**Setting the volume per atom of MgSe (rock salt) by adjusting the strain along [110] under uniaxial stress**

The aim is to find the strain along [110] under uniaxial stress at which the volume per atom of MgSe (rock salt) equals 20.932 Å³ to within 0.010 Å³. I use PBE calculations carried out with VASP 6.6.1. Only the settings -0.75, 0, +0.75 and +1.5 % could be computed, so the answer has to be chosen from among them.

I begin at 0 %, where I find 20.841 Å³. At this point my result was too low. It is known that stretching a crystal usually gives it more volume, so the next setting I chose was +1.5 %, and it yielded 21.016 Å³.

A linear estimate from the last two points gives about +0.78 %. I therefore run at +0.75 %, the nearest available setting, and get 20.928 Å³. This is close enough to 20.932 Å³ to meet the tolerance, and I stopped there.